Screening crystals of space group I4_1md that contain oxygen for a chosen lattice parameter c

Out of 13 crystals of space group I4_1md that contain oxygen, which one has a lattice parameter c of 6.0604 Å within 0.0300 Å? Candidates are calculated one at a time with PBEsol in the unnamed code to answer this. Below are the candidates together with their mean atomic mass, which is known already.

```
candidate  mean atomic mass (u)
NbVO4                      34.6
HfSiO4                     45.1
TiSiO4                     23.3
SnSiO4                     35.1
SiGeO4                     27.5
TiSnO4                     38.4
HfPbO4                     74.9
TiTaO4                     48.8
GaIrO4                     54.3
IrWO4                      73.3
VSiO4                      23.8
HfSnO4                     60.2
AlIrO4                     47.2
```

For crystals of space group I4_1md that contain oxygen, earlier results show that the lattice parameter c is mostly larger where the mean atomic mass is higher, so the search follows that trend. Starting with SiGeO4, the calculation gives 5.5678 Å. The value falls short, so the next choice is GaIrO4, whose mean atomic mass of 54.3 u is higher. Its result is 6.1533 Å. Following a linear estimate based on the last two results, a mean atomic mass near 50.0 u should hit the target. Among the candidates left, TiTaO4 (48.8 u) is nearest and gives 5.9768 Å. Unfortunately this one ends without a hit. Every result so far, read together with the rule that steered the search, points to a mean atomic mass between 48.8 u and 54.3 u, and none of the candidates we haven't tried yet lies in that range. For the record, TiTaO4 came closest to 6.0604 Å with 5.9768 Å.